The band gap of crystals that contain zinc and a search for a set value

We look for a crystal among 13 crystals that contain zinc with a band gap of 2.1 eV. A result within 0.1 eV counts. Each candidate is calculated on its own with PBEsol in VASP 6.6.1. We already have the mean nearest-neighbour distance for each candidate from earlier calculations. Here they are.

```
candidate           mean nearest-neighbour distance (Å)
ZnCd3Te2Se2 (Amm2)                                 2.61
NbZn3 (Cu3Au type)                                 2.74
Mg4ZnCdO6 (P2/m)                                   2.12
ZnBe3Te4 (P-43m)                                   2.47
Zn3Cd5Se7S (R3m)                                   2.52
ZnNi (P4/mmm)                                      2.48
ZnCrFeHg (P4mm)                                    2.61
MgZn4Cd3O8 (R-3m)                                  2.18
ZnSiBi2 (I-42d)                                    2.69
K4ZnHgCl8 (Pm)                                     2.59
Zn3Hg5Se7S (R3m)                                   2.53
Zn2SiSnO6 (P2_1/c)                                 1.87
CaZnSi2O6 (C2/c)                                   1.74
```

Among crystals that contain zinc, a larger mean nearest-neighbour distance mostly goes with a smaller band gap. This is known from earlier results. It guided my choice.

First we calculate ZnCd3Te2Se2. It gives 0.4 eV.

Since the result is too low, we look for a smaller mean nearest-neighbour distance. MgZn4Cd3O8 has 2.18 Å. Its result is 0.2 eV.

MgZn4Cd3O8 did not behave as expected. Its result is further from the target. This shows that mean nearest-neighbour distance is not the only factor. We keep searching. Since the result is too low, we look for a smaller mean nearest-neighbour distance. CaZnSi2O6 has 1.74 Å. Its result is 4.1 eV.

A linear estimate from the last two results gives a mean nearest-neighbour distance of about 1.97 Å. Zn2SiSnO6 is the closest of the remaining candidates, with 1.87 Å. It gives 2.1 eV.

The value is close enough to 2.1 eV. This crystal is the answer.